# Setting the band gap of Al2O3 (Pna2_1) with the biaxial strain in the (001) plane: a worked example

Our task concerns Al2O3 (Pna2_1). We look for the biaxial strain in the (001) plane at which its band gap is 6.048 eV, within 0.020 eV. The calculations use r2SCAN and run in VASP 6.6.1. Keep in mind that only a few settings are available. They are -2, -1, 0, +1 and +2 %.

First we try 0 %. We obtain 6.000 eV. The target is higher than this. With only one run, the direction is unknown. So we also calculate at +2 %, which yields 5.616 eV.

That step took us away from the target. We turn around and try −1 %. We get 6.121 eV. No setting hits the target this time. The neighbours −1 % and 0 % give results on either side of 6.048 eV. Neither is within the tolerance. The nearer one is 0 %, at 6.000 eV. If we join the two results with a straight line, it reaches the target at about −0.4 %.